The search covers 16 point defects in crystals that contain selenium and looks for a change in volume per atom of 2.6 %, allowing 0.2 %. Candidates are calculated singly with PBEsol, using the unnamed code. Each candidate's distance to the site's neighbours has been calculated before, and the table below summarizes these results.

```
candidate      crystal structure                      defect  mean distance to neighbours (Å)
Ag2HgSnTe2Se2               Fmm2  Ga-doped, cell of 32 atoms                             2.54
ZnCd5Hg2Se8                   Cm                     6.25% I                             3.02
CdAg2SnSeS3                   Cm                    8.33% Cl                             2.74
Ga2Se3                    I4_1md  Bi-doped, cell of 40 atoms                             2.72
Hg5Te2Se2S                    Cm  Ga-doped, cell of 30 atoms                             2.53
Ga4GeSb2Se                 I-42m  Bi-doped, cell of 40 atoms                             2.69
MgCdSeS                     Pmm2   N-doped, cell of 32 atoms                             2.09
MgZn4Te2Se3                   Cm                    6.67% As                             2.39
Cd5HgSe5S                     R3  Al-doped, cell of 24 atoms                             2.41
Zn2SeS                      P3m1  Fe-doped, cell of 32 atoms                             2.34
CdCu2GeSe4                 I-42m  As-doped, cell of 32 atoms                             2.41
Zn3Cd2SeS4                   R3m                    6.25% As                             2.51
GaCdSbSe                     R3m                    14.3% Ag                             2.63
GaCuSe2                    I-42d  Be-doped, cell of 40 atoms                             2.25
HfTiSe4                       Pc   N-doped, cell of 24 atoms                             1.98
BeCd3Se2S2                  Cmm2  Ga-doped, cell of 32 atoms                             2.42
```

In earlier results for point defects in crystals that contain selenium, crystals whose distance to the site's neighbours is larger mostly have a change in volume per atom that is larger, which serves as a guide for the selection.

Starting the search, Ga-doped Hg5Te2Se2S is calculated first and gives -0.7 %. With the last result too low, ZnCd5Hg2Se8 with 6.25% I is chosen next for its larger distance to the site's neighbours of 3.02 Å. Its calculation gives 2.6 %. With this value the crystal meets the requirement, and no further candidates need to be calculated.